**Finding the thickness of a film with (11-20) faces at which GaAlN2 (P3m1) reaches a target electron affinity**

The task is to tune the thickness of a film with (11-20) faces for GaAlN2 (P3m1) until its electron affinity is 3.458 eV, give or take 0.020 eV. Each run is an HSE06@PBE calculation in GPAW. The crystal structures were relaxed beforehand with PBEsol. Runs are possible only at 4.7, 6.3, 7.9 and 9.4 Å.

The first run is at 9.4 Å. It gives 3.077 eV. As the first run was made at an end of the range and fell short, there is just one direction left to explore. Trying 6.3 Å gives 3.196 eV. The value moved the right way. It is still short of the target. At 4.7 Å, further on, it is 3.472 eV. That is close enough to 3.458 eV. We stop here.